The aim here is to find the thickness of a film with (001) faces at which Al (fcc) has a mean nearest-neighbour distance of 2.8291 Å, give or take 0.0010 Å, using calculations with PBEsol in Quantum ESPRESSO. The choice is limited, as the calculations can be carried out only at 6, 10, 14.1 and 18.1 Å.

The opening run is made at 6 Å and returns 2.8378 Å. The search began at an extreme setting, and the result came out too high. That leaves settings on one side only. Trying 14.1 Å next gives 2.8292 Å. This falls within the tolerance of the target, and the search ends after two runs.